**Screening crystals with the Heusler structure for a target maximum atomic spin moment**

Which of 8 crystals with the Heusler structure has a maximum atomic spin moment of 3.15 μB, to within 0.05 μB? Each candidate is calculated in turn with LDA in FLEUR MaX-R8.1. Before these calculations, the structures had been relaxed using PBEsol. The candidates and their density of states near the Fermi level, taken from earlier calculations, are shown below.

| candidate | DOS within 0.2 eV of the Fermi level (states/eV per atom) |
|---|---|
| MnNi2Sb | 0.56 |
| MnCu2Sb | 0.54 |
| CrCo2Si | 0.74 |
| Fe2RuPb | 1.34 |
| ZnFe2Ru | 1.37 |
| MnCo2Pb | 0.38 |
| MnAg2Si | 0.38 |
| MnRh2Si | 0.55 |

Candidates are picked using a trend seen in earlier results for crystals with the Heusler structure, where a higher density of states near the Fermi level mostly goes with a smaller maximum atomic spin moment.

Fe2RuPb is tried first and gives 2.08 μB.

As the result is too low, the search moves to a lower density of states near the Fermi level, choosing CrCo2Si (0.74 states/eV per atom). This gives 1.81 μB.

CrCo2Si goes against the expected trend, moving the result away from the target. Other factors besides the density of states near the Fermi level must matter. As the result is too low, the search moves to a lower density of states near the Fermi level, choosing MnCo2Pb (0.38 states/eV per atom). This gives 3.12 μB.

This is the crystal that matches 3.15 μB, so the search finishes here.